**Finding the biaxial strain in the (001) plane at which Si2GeC (P-4m2) reaches a target minimum optical phonon frequency**

We look for the biaxial strain in the (001) plane at which Si2GeC (P-4m2) has a minimum optical phonon frequency of 151.55 cm⁻¹. A difference of 0.50 cm⁻¹ is allowed. The runs use PBE in VASP. Only a fixed set of settings can be used. These are -2, -1, 0, +1 and +2 %.

The first run, at 0 %, gives 150.00 cm⁻¹. The result is too low, and one run cannot tell us which way to move. At -2 % we get 142.18 cm⁻¹. This moved away from the target. The next run is at +2 %, on the other side. The result is 154.09 cm⁻¹. By a straight line through the last two runs, the target lies near +1.1 %. The nearest setting is +1 %. It yields 152.57 cm⁻¹. The search ends without a match. The settings 0 % and +1 % are next to each other, and 151.55 cm⁻¹ lies between their results. Both miss the tolerance. +1 % comes closest, at 152.57 cm⁻¹. Linear interpolation between the two gives about +0.6 %.

All runs described above are listed here in order.

```
strain (%)  min. optical phonon at Γ (cm⁻¹)
0                                    150.00
-2                                   142.18
2                                    154.09
1                                    152.57
```